We want the volume per atom of BaYFeCuO5 (P4mm) to be 13.42 Å³, within 0.01 Å³. The question is which biaxial strain in the (001) plane gives this. Calculations with PET-OMat-S in UPET 0.3.1 answer it. Only the following settings can be computed: -1.5, -1, -0.5 and 0 %.

We start at 0 %. The result is 13.49 Å³. We have a value that is too high. It is known that stretching a crystal usually gives it more volume. This points to -0.5 % as the next setting. That run gives 13.46 Å³. By a linear estimate, the target is reached at about -1.17 %. We take -1 %, the nearest setting. The run gives 13.42 Å³. The target of 13.42 Å³ is reached within the tolerance. The search ends after three runs.